# The density of GeSnPb6 (P-42m) as a function of biaxial strain in the (001) plane

The aim is to find the biaxial strain in the (001) plane that brings the density of GeSnPb6 (P-42m) to 7.843 g/cm³, to within 0.007 g/cm³. Calculations use PET-MAD-S 1.6 in UPET 0.3.1. Any run has to use one of -0.75, 0, +0.75 and +1.5 %.

A first run at 0 % returns 7.799 g/cm³. Next comes -0.75 %, chosen because stretching a crystal usually lowers its density and the value so far is too low. This run gives 7.842 g/cm³. This lies within the tolerance of the target, so the search ends after two runs.